## A screen of crystals of space group P-1 for a chosen formation energy

Among 14 crystals of space group P-1, we look for a formation energy of −1.5876 eV/atom. A deviation of up to 0.0900 eV/atom is accepted. Candidates are calculated one by one with PBE, using GPAW. From earlier calculations, the volume per atom of each candidate is known:

```
candidate   volume per atom (Å³)
CoCuP4                    14.753
AgSnF6                    16.414
TiAl12WMo2                15.338
BiSbAs2O10                14.761
AgGeF6                    14.473
AlCu                      14.198
CoCuAs4                   17.745
HfSi2GeO8                  9.638
ZnHgPt2F12                14.249
Li9Al4                    16.684
BiSbP2O10                 13.634
HfNF                      13.826
ZnCdPt2F12                14.045
Hf2SiGeO8                 10.791
```

In crystals of space group P-1, volume per atom and formation energy mostly rise together: a larger volume per atom goes with a higher formation energy. Earlier results show this, and we use it here.

1. We calculate CoCuP4 first. It gives −0.2319 eV/atom.
2. Since the result is too high, we choose a crystal with a smaller volume per atom. This is Hf2SiGeO8, at 10.791 Å³. Its result is −2.6502 eV/atom.
3. Since the result is too low, we choose a crystal with a larger volume per atom. This is BiSbP2O10, at 13.634 Å³. Its result is −1.5542 eV/atom.

So the search ends with this crystal, close enough to −1.5876 eV/atom.